Aim: find the biaxial strain in the (0001) plane at which Li4NCl (R-3m) has a volume per atom of 11.952 Å³, within 0.030 Å³. The runs use PBEsol in VASP 6.6.1. Runs can only be done at -3, -2, -1 and 0 %. Nothing in between is available.

We begin at 0 %, which gives 12.318 Å³.

-2 % was chosen next because stretching a crystal usually gives it more volume and the last value was too high. It comes out at 11.931 Å³. That is near enough to 11.952 Å³. Search finished after two runs.